The aim is to find which of 11 crystals of three elements has a degree of spin polarisation near the Fermi level of 50.6 %, within 4.0 %. The degree of spin polarisation near the Fermi level is calculated for one candidate at a time with PBEsol+U in VASP. Before these calculations, the structures were relaxed with a different method, PBEsol.

Below, the table lists the mean atomic mass of each candidate, which is already known.

| candidate | mean atomic mass (u) |
|---|---|
| VFeO4 (Cmmm) | 28.5 |
| GdInPt4 (F-43m) | 175.4 |
| TiVO4 (I-4m2) | 27.1 |
| HoRu2Ge2 (I4/mmm) | 102.5 |
| TiRuO4 (Cmmm) | 35.5 |
| BiFeO3 (cubic perovskite) | 62.6 |
| GdYGe2 (Amm2) | 97.9 |
| SrCoO3 (cubic perovskite) | 38.9 |
| KFeF3 (cubic perovskite) | 30.4 |
| ErYCu2 (Heusler) | 95.8 |
| Sr2CrO4 (I4/mmm) | 41.6 |

The next candidate was chosen using a trend from earlier results for crystals of three elements: a higher mean atomic mass mostly goes with a lower degree of spin polarisation near the Fermi level.

For the first candidate, GdYGe2, the result is 3.0 %. The value lies below the target. The next candidate, Sr2CrO4, has a lower mean atomic mass of 41.6 u and gives 99.9 %. From a straight line through the last two results, the target should lie at a mean atomic mass of about 70.2 u. BiFeO3, at 62.6 u, is the nearest of those left and gives 71.7 %. A straight line through the last two results suggests a mean atomic mass near 78.3 u. Of those remaining, ErYCu2 (95.8 u) is closest, and it gives 4.7 %. The search ends here without a match. After four runs, the results and the search rule place the mean atomic mass of the wanted crystal between 62.6 u and 95.8 u, but no remaining candidate falls in that interval. BiFeO3 came closest at 71.7 %.